Task: determine the share of Bi replaced by Sb for which the formation energy of BaSrBi6 (P4/mmm) equals -0.4970 eV/atom to within 0.0020 eV/atom, using PBEsol calculations in VASP. Only 0, 16.7, 50, 83.3 and 100 % may be used as settings for the runs.

At 0 % the result is -0.5008 eV/atom. Since the first run was already at an end of the range and came out too low, all remaining settings lie on one side. 50 % is next and gives -0.4766 eV/atom. With the target between the values at 0 % and 50 %, we take 16.7 % and find -0.4960 eV/atom. This is within the tolerance of the target, so the search ends here. Interpolation between the runs puts the exact value of -0.4970 eV/atom at about 13.2 %.